Among 10 crystals that contain barium, we calculate the minimum direct gap of one candidate at a time with G0W0@LDA in ABINIT 10.8.3, looking for one within 0.200 eV of 2.083 eV. The crystal structures were relaxed beforehand with PBE, a different method from the one used for these values. The mean atomic mass of every candidate is already known:

| candidate | structure | mean atomic mass (u) |
|---|---|---|
| BaSrO2 | P4/mmm | 64 |
| BaPbO2 | P4/mmm | 94 |
| BaHCl | P4/nmm | 58 |
| BaS | P6_3/mmc | 85 |
| BaMg2Bi2 | P-3m1 | 121 |
| BaLiF3 | cubic perovskite | 40 |
| BaTiO3 | P4mm | 47 |
| BaS | CsCl type | 85 |
| BaMg2Sb2 | P-3m1 | 86 |
| BaS | zinc blende | 85 |

For crystals that contain barium, earlier results show that mean atomic mass and minimum direct gap tend to move in opposite directions: a higher mean atomic mass mostly means a smaller minimum direct gap. We use this to pick the next candidate.

First up is BaS (P6_3/mmc), and its minimum direct gap is 3.993 eV. That is too high, so the next pick has a higher mean atomic mass: BaMg2Sb2, at 86 u. It gives 2.028 eV. This crystal fits the target of 2.083 eV, and the search ends here.